## GaInTe2 (I222) and its volume per atom: a scan of biaxial strain in the (100) plane

Runs with PBE in VASP 6.6.1 are used to determine the biaxial strain in the (100) plane at which GaInTe2 (I222) has a volume per atom of 30.739 Å³, within 0.070 Å³. Results can only be obtained for -1, 0, +1 and +2 %.

The initial calculation, at 0 %, returns 31.208 Å³. At this stage the result is too high. It is known that stretching a crystal usually gives it more volume, so the search moved to -1 %, which gave 30.720 Å³. This meets the target within the tolerance, so the search is complete after two runs. By interpolation, a value of exactly 30.739 Å³ corresponds to about -0.96 %.